The exercise asked which of 13 films with (001) faces had an electron affinity of 2.2 eV, within 0.1 eV. The electron affinity was calculated with AM05 in SIESTA 5.4.2, one candidate at a time.

The table below lists the band gap of each candidate, taken from earlier calculations.

| candidate | crystal structure | film | band gap (eV) |
|---|---|---|---|
| NaBr(001) | rock salt | 11.9 Å | 4.5 |
| Si(001) | diamond | 5.4 Å, H-capped | 1.9 |
| AgAsO2(001) | C2 | 6.3 Å | 2.4 |
| Ta2ZnO6(001) | P4_2/mnm | 18.3 Å | 2.3 |
| Sn(001) | diamond | 11.6 Å, H-capped | 0.4 |
| YNbO4(001) | P2/c | 5.3 Å | 4.0 |
| RbReO4(001) | I4_1/a | 9.7 Å | 4.2 |
| PbF2(001) | Pnma | 3.9 Å | 4.4 |
| Zn3SbP5(001) | – | 14 Å, Sb at the surface | 1.3 |
| ZrHfO4(001) | P2_1 | 10.5 Å | 2.8 |
| MgS(001) | rock salt | 7.8 Å | 2.7 |
| Zn3AsP5(001) | – | 14 Å, As at the surface | 1.5 |
| ZnP2(001) | – | 14 Å, P at the surface | 1.6 |

For films with (001) faces, earlier results indicated that a larger band gap mostly went with a smaller electron affinity. We used this to choose among the candidates.

For the first candidate, NaBr(001), the calculation gave 1.7 eV.

Since the value was below the target, the search moved to a smaller band gap with RbReO4(001), at 4.2 eV, which gave 3.1 eV.

A straight line through the last two results put the target at a band gap of about 4.4 eV. Of the remaining candidates, PbF2(001) came nearest, at 4.4 eV, and gave 2.2 eV.

The value was close enough to 2.2 eV, and the search stopped with this crystal.